Data for Si7GeC6 (Cm): density against pressure

At which pressure does the density of Si7GeC6 (Cm) reach 3.45 g/cm³, within 0.01 g/cm³? This is determined by calculations with PET-OMAD-S in UPET. No settings other than 0, 2, 4 and 8 GPa were considered in the calculations.

The first run, at 0 GPa, gives 3.41 g/cm³.

The next run used 2 GPa, which gave 3.45 g/cm³. This setting was chosen on the side indicated by physics, since pressure raises the density and the preceding value was too low. The target 3.45 g/cm³ is thereby reached within the tolerance, and no further runs were made.